**Biaxial strain in the (111) plane needed to reach a target volume per atom in VPt3 (Cu3Au type)**

Using MEAM in LAMMPS 22 Jul 2025, we determine at which biaxial strain in the (111) plane the volume per atom of VPt3 (Cu3Au type) comes to 14.22 Å³, within 0.01 Å³. Calculations are available only at the following settings: -1.5, -1, -0.5 and 0 %.

A first calculation at 0 % yields 14.43 Å³. Because stretching a crystal usually gives it more volume, a result that is too high tells us which side to search on. The next run uses -0.5 % and gives 14.36 Å³. From the last two runs, a linear estimate places the target at roughly -1.50 %. The next run is at -1.5 %, the closest available setting, and yields 14.22 Å³. This meets the target within the tolerance, and the search stops after three runs.